Finding the pressure that gives La2O3 (P-3m1) a target volume per atom

This workflow looks for the pressure that brings the volume per atom of La2O3 (P-3m1) to 15.6 Å³, with a tolerance of 0.1 Å³. The calculations use PBEsol in VASP 6.6.1. No run can be made at settings other than 0, 3, 6 and 9 GPa.

Starting at 0 GPa, the calculation returns 15.9 Å³. The current result is too high. Since pressure lowers the volume per atom, the next setting is chosen on the side that corrects this, which is 6 GPa. It gives 15.2 Å³. The last two results define a straight line that reaches the target at about 2.6 GPa. Since the closest setting available is 3 GPa, the next run uses it and gives 15.6 Å³. That is close enough to the target of 15.6 Å³, and the search stops after three runs.